The formation energy of 12 crystals that contain nickel is calculated one candidate after another with PBEsol in GPAW, until one is within 0.0200 eV/atom of -0.2545 eV/atom.

Values of the mean nearest-neighbour distance from earlier calculations are available for the candidates and are summarised below.

| candidate | structure | mean nearest-neighbour distance (Å) |
|---|---|---|
| HfNiSiGe | P2_1/m | 2.42 |
| Al4Ni2Mo3 | C222 | 2.54 |
| AlNi2Cu | Pmm2 | 2.47 |
| CoNiPtW | Pmmm | 2.56 |
| NiPdSiGe | P2_1/m | 2.34 |
| In2Ni2Cu | P3m1 | 2.48 |
| NiCu5 | C2/m | 2.50 |
| InNi6Sn | P-6m2 | 2.52 |
| NiPdPt2Si2 | P-4m2 | 2.41 |
| CoNi2PtSi4 | Pm | 2.30 |
| LaNi2B2C | I4/mmm | 1.89 |
| FeNiB | Fmmm | 2.11 |

Earlier results for crystals that contain nickel show that those with a larger mean nearest-neighbour distance mostly have a higher formation energy. This was used to guide the choice.

For the first candidate, In2Ni2Cu, the result is -0.0813 eV/atom. The result is too high, so a crystal with a smaller mean nearest-neighbour distance is chosen next: CoNi2PtSi4, with 2.30 Å. It gives -0.6298 eV/atom. A straight line through the last two results puts the target at a mean nearest-neighbour distance of about 2.42 Å. Of the candidates left, HfNiSiGe comes nearest, with 2.42 Å, and it gives -0.4612 eV/atom. Too low a value calls for a larger mean nearest-neighbour distance. The next candidate, AlNi2Cu with 2.47 Å, gives -0.2675 eV/atom. Since the result agrees with -0.2545 eV/atom, this crystal is the one that was looked for.